### Which of the crystals that contain cadmium has the wanted formation energy

Our search covers 15 crystals that contain cadmium. The target is a formation energy of -0.751 eV/atom with a tolerance of 0.070 eV/atom. Each step is one calculation with r2SCAN in the unnamed plane-wave code. The table below gives the mean atomic mass of each candidate, which is known in advance.

| candidate | structure | mean atomic mass (u) |
|---|---|---|
| Ca3CdCu2O6 | P2/m | 38.0 |
| ZrCdO3 | R3c | 50.3 |
| CdPbSeS | P4/mmm | 107.7 |
| Zn5Cd2Se7 | R3m | 78.9 |
| CdAu5 | F-43m | 182.9 |
| Ba4TlCdSn2 | R-3m | 137.9 |
| Zn2CdSeS2 | Cmc2_1 | 64.4 |
| CdO | wurtzite | 64.2 |
| MgCdSe2 | Cm | 73.7 |
| ZnCd3SeS3 | Ima2 | 72.2 |
| Mg3CdSiSnO8 | R3m | 32.9 |
| AlGa3Cd4As4S4 | R3m | 69.6 |
| Mg5CdSe6 | Cm | 59.0 |
| ZnCd3O4 | Pm-3m | 58.3 |
| Zn2CdSe2S | P3m1 | 72.2 |

For crystals that contain cadmium, earlier results suggest a pattern. Where the mean atomic mass is higher, the formation energy is mostly higher as well. We let this guide the search.

We begin with ZrCdO3. Its formation energy comes out as -2.714 eV/atom. That is too low, so next we pick a crystal with a higher mean atomic mass: Ba4TlCdSn2, at 137.9 u. It gives -0.606 eV/atom. The value is above the target. We therefore choose CdPbSeS, which has a lower mean atomic mass of 107.7 u, and obtain -0.594 eV/atom. For CdPbSeS the value went the wrong way, although the rule of thumb said otherwise. The mean atomic mass alone does not decide the outcome, and we continue. We are above the target, so the next crystal should have a lower mean atomic mass. Zn5Cd2Se7 fits, with 78.9 u, and gives -0.799 eV/atom. Zn5Cd2Se7 gives -0.799 eV/atom, and the target is met. In all, four runs were needed.